Picking from crystals of space group P3m1 that contain phosphorus by minimum direct gap

Search among 14 crystals of space group P3m1 that contain phosphorus for a minimum direct gap of 1.99 eV, tolerance 0.09 eV. Each candidate run separately with HSE06 in VASP 6.6.1. Geometry came from an earlier relaxation with r2SCAN, not with the method used here. Mean atomic mass is already known for every candidate. Listed below.

```
candidate   mean atomic mass (u)
Al5GaAs3P3                 43.53
InB2PN2                    32.57
AlIn3AsP3                  67.41
GaAlP2                     39.66
AlGaBP3                    33.41
In6As5P                    91.21
Ga3SbP2                    65.48
Al2GaInP4                  45.30
Al3GaIn2P6                 47.18
AlB2PN2                    17.93
Ga6SbP5                    57.91
Al2BP3                     26.28
Ga6Sb2AsP3                 69.14
GaB2PN2                    25.06
```

We pick using a trend seen before in crystals of space group P3m1 that contain phosphorus. Those with a higher mean atomic mass mostly have a smaller minimum direct gap. The trend is not assumed beyond crystals of space group P3m1 that contain phosphorus.

Began with Al5GaAs3P3, which gives 2.54 eV. Over target, so higher mean atomic mass next. Candidate Ga6SbP5, mean atomic mass 57.91 u. Result: 0.28 eV. Linear estimate for mean atomic mass: 47.03 u. Al3GaIn2P6 is closest among those left, with 47.18 u. Value 2.01 eV. This is the one. We stop here.